The strain along [0001] under uniaxial stress at which the minimum direct gap of GeS (R3m) reaches 0.367 eV, within 0.005 eV, was determined from RPBE calculations performed with PySCF 2.15.1. Prior to these calculations, all structures were relaxed at the PBEsol level. Only the settings -1, 0, +1 and +2 % could be sampled in the calculations.

The search was started at 0 %, where 0.322 eV was found. The value was too low. To establish the direction of the change, a further run was carried out at -1 %, which gave 0.281 eV. A linear estimate based on the last two results places the target near +1.1 %. The closest available setting is +1 %, at which 0.357 eV was obtained. The result moved toward the target without reaching it. A run at +2 %, further in the same direction, gave 0.383 eV. The search ends without a suitable setting. The target of 0.367 eV lies between the results for the neighbouring settings +1 % and +2 %, but neither of them is within the tolerance. The closest result, 0.357 eV, is obtained with +1 %. Linear interpolation between the two results places the target at approximately +1.4 %.

The following table collects every run described in this section, in the sequence in which it was carried out.

```
strain (%)  minimum direct gap (eV)
0                             0.322
-1                            0.281
1                             0.357
2                             0.383
```